Search over 12 crystals that contain scandium for a formation energy of -3.276 eV/atom, to within 0.100 eV/atom. Calculations: PBEsol in GPAW 26.7.0, one crystal at a time.

Earlier calculations already give the volume per atom of every candidate. Listed below.

| candidate | volume per atom (Å³) |
|---|---|
| MgSc2Al (Heusler) | 20.247 |
| YScInN3 (P3m1) | 12.598 |
| ScTaO4 (P2_1/c) | 11.822 |
| LiScCo4Se8 (F-43m) | 18.930 |
| ScTaGe2S6 (Fm-3m) | 22.004 |
| BaScGa8 (C2/m) | 20.069 |
| Sc2Ta2Al3 (P6/mmm) | 17.816 |
| ScTaGe2Te2 (P4mm) | 20.146 |
| Sc3InN (Pm-3m) | 17.189 |
| YSc4InN6 (C2/m) | 11.896 |
| ScCu (Cmcm) | 17.087 |
| K3ScF6 (Fm-3m) | 17.796 |

Guide for the search: among crystals that contain scandium, the volume per atom and the formation energy have mostly risen together in earlier results, a larger volume per atom going with a higher formation energy.

The first crystal calculated is MgSc2Al, giving -0.294 eV/atom. Result above target. Next candidate ScTaO4, whose volume per atom of 11.822 Å³ is smaller. It gives -3.223 eV/atom. Search finished with ScTaO4, at -3.223 eV/atom, after two runs.